Matching a target maximum zone-centre phonon frequency without LO shift within crystals of space group Imm2

Which of 9 crystals of space group Imm2 has a maximum zone-centre phonon frequency without LO shift of 304.85 cm⁻¹ within 20.00 cm⁻¹? The maximum zone-centre phonon frequency without LO shift is calculated with PET-OMat-S+D3(BJ) in UPET, one candidate at a time.

Values of mean nearest-neighbour distance for all candidates, taken from earlier calculations, are as follows.

```
candidate     mean nearest-neighbour distance (Å)
Hf3Si3N8                                     1.81
TaNbP2                                       2.51
Zn2BeSe2S                                    2.29
WMo3S8                                       2.40
CsRbGa2BrCl5                                 2.72
CsRbAl2BrCl5                                 2.68
GaB3P2N2                                     1.70
Al3AsP2                                      2.37
Al2In5As6P                                   2.56
```

For crystals of space group Imm2, earlier results indicate that the maximum zone-centre phonon frequency without LO shift is mostly lower where the mean nearest-neighbour distance is larger. This guides the choice.

Zn2BeSe2S comes first and gives 534.34 cm⁻¹. The value exceeds the target, so Al2In5As6P, with a larger mean nearest-neighbour distance of 2.56 Å, comes next and gives 356.83 cm⁻¹. Linearly, the last two results point to a mean nearest-neighbour distance of about 2.64 Å. Among the remaining candidates, CsRbAl2BrCl5 (2.68 Å) is closest. It gives 316.30 cm⁻¹. This crystal matches the target of 304.85 cm⁻¹ within tolerance and is the one sought, found after three runs.